For Zr6FeTe2 (P-62m), we look for the biaxial strain in the (0001) plane that brings the in-plane stress to 5.2 GPa, allowing a deviation of 0.5 GPa, and we do so by running PET-OMat-S calculations in UPET. We should keep in mind that runs are possible only at -3, -1.5, +1.5 and +3 %.

The search opens with a run at -1.5 %, which gives -1.7 GPa.

So far the result is too low. Physics tells us that more stretching needs more tensile stress, and following that hint we move to +3 %, where the value comes out at 5.2 GPa.

The result therefore lies close enough to the target of 5.2 GPa, and we stop after two runs.